Search among 12 crystals that contain aluminium for an effective electron mass of 1.094 mₑ (tolerance 0.020 mₑ). Each candidate run separately, WC in FLEUR. Geometry from a prior relaxation with PBEsol.

Earlier calculations give the following band gap for the candidates.

| candidate | band gap (eV) |
|---|---|
| CaHfAl2O6 (Imm2) | 4.187 |
| LuAlGa2O6 (R3) | 3.166 |
| Sc4AlInN6 (Cm) | 0.787 |
| AlBP2 (P3m1) | 0.300 |
| AlGaIn2P4 (P-42m) | 1.169 |
| Al5As3P2 (R3m) | 1.196 |
| AlInAs2 (R3m) | 0.463 |
| Al4C3 (R-3m) | 1.283 |
| Al2InP3 (P3m1) | 1.165 |
| La2YAlO6 (P3m1) | 2.823 |
| YAlN2 (R-3m) | 0.598 |
| Sc6AlInN8 (C2/m) | 0.528 |

Previous results for crystals that contain aluminium: larger band gap, mostly larger effective electron mass. Used to order the candidates.

Run 1, Sc6AlInN8: effective electron mass 0.283 mₑ. This is too low, so the next candidate has a larger band gap: LuAlGa2O6, with 3.166 eV. It gives 0.323 mₑ. Below target, so larger band gap next: CaHfAl2O6, band gap 4.187 eV, gives 1.091 mₑ. This crystal fits. No further candidates checked.